Aim: find the strain along [11-20] under uniaxial stress at which ReW2MoS8 (P3m1) has a transverse strain of 0.421 % (tolerance 0.040 %). Method: PBE+D3(BJ), run in GPAW. Calculations are limited to the settings -2.4, -1.2, +1.2 and +2.4 %.

Starting at −1.2 % gives 0.204 %. As the value is too low and a crystal that is stretched in one direction usually shrinks across it, the search moves to −2.4 %. This gives 0.418 %. Inside the tolerance, so search finished. Total: two runs.